I looked for the biaxial strain in the (001) plane at which the volume per atom of VAl3 (I4/mmm) comes to 15.10 Å³, within 0.04 Å³, using PBEsol in the unnamed plane-wave code. Runs are possible only at 0, +1, +2 and +3 %.

At 0 %, the first run gives 14.40 Å³.
The value so far is too low. Since stretching a crystal usually gives it more volume, the next run was +1 %, which gave 14.64 Å³.
The last two runs give a linear estimate of about +2.9 %. The next run is at +3 %, the nearest setting, and gives 15.11 Å³.
This lies within the tolerance of the target, which ends the search.